Search for the shear strain between [001] and [100] that brings the mean nearest-neighbour distance of InTlS2 (I4/mcm) to 2.680 Å, within 0.001 Å. The values are calculated with PBEsol in the unnamed plane-wave code. The calculations can be done at 0, +1.5, +3 and +4.5 % and at no other setting.

At 0 %, the first run gives 2.698 Å.

The first run used a setting at one end of the range. Its result was too high. Only settings on one side remain. The next run uses +3 % and gives 2.686 Å.

A straight line through the last two runs reaches the target at about +4.5 %. The nearest available setting is +4.5 %. It gives 2.680 Å.

The tolerance is met. The search stops here.